The question was which of 11 crystals of space group I-4m2 would give a formation energy of -2.0736 eV/atom, with a tolerance of 0.0800 eV/atom. Candidates were calculated one after the other with r2SCAN in VASP 6.6.1.

Before the search, the mean atomic mass of every candidate was already known. The values are listed here.

| candidate | mean atomic mass (u) |
|---|---|
| Al2Ga3N5 | 33.32 |
| Y5Sc3In4N12 | 50.28 |
| Al3Ga2In2P7 | 47.63 |
| KScF4 | 26.67 |
| B3Sb2As | 58.48 |
| La3Ge2N3O4 | 55.67 |
| ZnCd2Se2S | 80.03 |
| Sc3Ge2N3O4 | 32.18 |
| MgTi2Ga | 47.44 |
| MgZn2O3 | 33.84 |
| Zn4CdO5 | 45.39 |

The choice of the next candidate followed earlier results for crystals of space group I-4m2, in which a higher mean atomic mass was mostly accompanied by a higher formation energy.

The calculation for the first candidate, B3Sb2As, gave 0.2363 eV/atom.

Since the value was too high, the next candidate had a lower mean atomic mass. This was KScF4, with a mean atomic mass of 26.67 u, and it gave -3.7112 eV/atom.

A straight line through the last two results put the target at a mean atomic mass of about 39.87 u. Of the candidates left, Zn4CdO5 came nearest, at 45.39 u, and it gave -1.5436 eV/atom.

Because the last result was too high, MgZn2O3, with a lower mean atomic mass of 33.84 u, was calculated next and gave -2.0718 eV/atom.

That result matched -2.0736 eV/atom within the tolerance, so the search stopped after four runs.